Step by step: matching a target maximum atomic spin moment among crystals of space group Im-3

Among 11 crystals of space group Im-3, we look for one whose maximum atomic spin moment comes to 1.9 μB, allowing 0.2 μB either way. We calculate the maximum atomic spin moment with PBE+U in VASP, one crystal at a time.

Before we begin, it helps to look at the volume per atom of each candidate. The values come from earlier calculations and are shown below.

| candidate | volume per atom (Å³) |
|---|---|
| CaMn4Cu3O12 | 10.13 |
| BaMn4Cu3O12 | 10.61 |
| YCo3Ni4O12 | 9.72 |
| EuAu4Sb12 | 28.65 |
| LaMg3Mn4O12 | 10.36 |
| MgMn4Ni3O12 | 9.66 |
| NaCr4Co3O12 | 9.99 |
| Eu12Zn6Ge | 33.37 |
| SrMn4Cu3O12 | 10.33 |
| Co7BiO12 | 9.35 |
| LiCo3Ru4O12 | 10.39 |

When we choose among the candidates, a pattern from earlier results helps. In crystals of space group Im-3, those with a larger volume per atom mostly also have a larger maximum atomic spin moment. To begin, we calculate NaCr4Co3O12 and obtain a maximum atomic spin moment of 2.8 μB. To bring the value down, a crystal with a smaller volume per atom is needed. MgMn4Ni3O12, with a volume per atom of 9.66 Å³, gives 3.0 μB. The result for MgMn4Ni3O12 does not follow the rule of thumb and moves away from the target. So we should not rely on the volume per atom alone. The search continues. Since the value exceeds the target, the next candidate should have a smaller volume per atom. The calculation for Co7BiO12, whose volume per atom is 9.35 Å³, gives 1.9 μB. That is within the tolerance, which means we have found the crystal we wanted.